# Searching point defects in crystals that contain selenium for a wanted change in volume per atom

We search 11 point defects in crystals that contain selenium for one with a change in volume per atom of −3.1 %, allowing 0.1 % either way. Each candidate is calculated on its own, with PBE+D3(BJ) in GPAW. From earlier calculations we already know the distance to the site's neighbours of each candidate. Here they are:

| candidate | crystal structure | defect | mean distance to neighbours (Å) |
|---|---|---|---|
| WMo3Se2S6 | P3m1 | 25% N | 2.05 |
| Ga2SeS | P-6m2 | In-doped, cell of 32 atoms | 2.59 |
| Mo4Se5S3 | Pm | 20% As | 2.54 |
| Al2Se2BrCl | Pmm2 | 12.5% Sb, −1.2% biaxial strain in the (001) plane | 2.68 |
| Mo4Te4Se3S | P3m1 | Bi-doped, cell of 36 atoms | 2.88 |
| GaInTeSe | R3m | As-doped, −2.4% biaxial strain in the (0001) plane, cell of 28 atoms | 2.60 |
| Hf5Se4S6 | P3m1 | Y-doped, cell of 45 atoms | 2.68 |
| Hf5Se2S8 | P-3m1 | I-doped, cell of 45 atoms | 2.95 |
| HfSe2 | CdI2 type | Cl-doped, cell of 27 atoms | 2.69 |
| In4TeSe2S | P3m1 | 25% As | 2.62 |
| ZrHf2Se3S3 | P3m1 | V-doped, cell of 36 atoms | 2.49 |

Earlier results for point defects in crystals that contain selenium show that those with a larger distance to the site's neighbours mostly have a larger change in volume per atom. We use this to guide our choice.

First we calculate Al2Se2BrCl with 12.5% Sb and get a change in volume per atom of 2.0 %. That is too high, so next we try a crystal with a smaller distance to the site's neighbours: V-doped ZrHf2Se3S3, whose distance to the site's neighbours is 2.49 Å. It gives −1.9 %. The value is above the target. We move to a smaller distance to the site's neighbours and pick WMo3Se2S6 with 25% N, with 2.05 Å, which gives −3.1 %. We have found our crystal, so the search is finished.